Which of the crystals that contain tin has the wanted minimum direct gap

Candidates: 13 crystals that contain tin. Wanted: a minimum direct gap of 3.43 eV, tolerance 0.10 eV. The minimum direct gap is computed candidate by candidate with mBJ in VASP 6.6.1. The input structures had been relaxed with PBE first. Known mean atomic mass of each candidate:

| candidate | structure | mean atomic mass (u) |
|---|---|---|
| Sn2PbS3 | P-3m1 | 90.13 |
| SnPbO3 | Amm2 | 74.78 |
| Zr3Sn3N8 | R-3m | 52.99 |
| ZnCdSn2O6 | Cm | 51.12 |
| MgSnO2 | Pm | 43.75 |
| CdSnO3 | Pnma | 55.82 |
| ZnIn6SnN8 | P3m1 | 61.57 |
| ZnSnO3 | R-3 | 46.42 |
| Sr3Ti2SnO9 | P-3m1 | 41.42 |
| Al2Ga2SnO8 | C2/m | 33.85 |
| HfPt2SnS8 | C2/m | 78.65 |
| SrSn2PbO6 | P4/mmm | 62.82 |
| CdSnSeS | Pmm2 | 85.54 |

The search relies on earlier results for crystals that contain tin. In these, the minimum direct gap is mostly smaller where the mean atomic mass is higher.

The first candidate is CdSnO3. Its minimum direct gap comes out as 2.27 eV. The result is below the target. Sr3Ti2SnO9 has a lower mean atomic mass (41.42 u) and is tried next. It gives 3.50 eV. This is the crystal the search was for. The search ends.